The aim is to find, among 11 crystals of space group P2_1/m that contain sulfur, a crystal whose band gap is 0.71 eV within 0.05 eV. Each candidate is calculated in turn with r2SCAN in VASP. Structure relaxation had been done separately with PBE+D3(BJ).

The candidates and their known mean atomic masses are listed below.

| candidate | mean atomic mass (u) |
|---|---|
| GeSeS | 61 |
| Bi2TeSeS | 131 |
| Sn2SeS3 | 69 |
| ZrSeS | 67 |
| Sb2SeSI2 | 101 |
| HfSeS | 97 |
| SnSeS | 77 |
| GeSnSe2S2 | 69 |
| SiGeSe2S2 | 54 |
| VSnSeS3 | 57 |
| BiSbS3 | 85 |

The choice of candidates is guided by earlier results for crystals of space group P2_1/m that contain sulfur. In these, the band gap is mostly larger when the mean atomic mass is higher. The first calculation, for GeSeS, gives 0.00 eV. This result is too low, so the next candidate should have a higher mean atomic mass. It is HfSeS, with a mean atomic mass of 97 u, and gives 0.86 eV. A linear estimate from the last two results places the target near a mean atomic mass of 91 u. The closest remaining candidate is BiSbS3, at 85 u, which gives 0.69 eV. This crystal is the one that was sought. Its value matches the target of 0.71 eV within the tolerance.